We want the biaxial strain in the (010) plane at which BaMgMnO3 (Imm2) has a band gap of 1.111 eV. A tolerance of 0.008 eV is allowed. The runs use PBE in Quantum ESPRESSO 7.5. Only -3, -2, -1 and 0 % can be used as settings.

Starting at -3 % gives 1.192 eV. The first run used the setting at one end of the range, and its value came out too high. Only settings on one side remain, so -2 % is next. It gives 1.156 eV.

The linear estimate from the last two runs is about -0.8 %. We take -1 %, the closest available setting. The result is 1.112 eV. Close enough. The search stops after three runs.

Below are all the runs from above. They appear in the order in which they were made.

```
strain (%)  band gap (eV)
-3                  1.192
-2                  1.156
-1                  1.112
```